We want the band gap of PbTe (rock salt) to be 0.440 eV, give or take 0.006 eV. The setting we change is the pressure. Each run is an LDA calculation in CP2K. The calculations can be done at 0, 1, 2 and 3 GPa. No other settings are available.

First run: at 0 GPa, we get 0.556 eV. Since the first setting was at the end of the list and gave a value that is too high, the remaining settings all lie on one side. We take 2 GPa. The result is 0.479 eV.

From the last two runs, a linear estimate puts the target at about 3.0 GPa. We take 3 GPa, the closest available. It gives 0.442 eV. At 3 GPa, the value is 0.442 eV. That meets the target of 0.440 eV. It took three runs.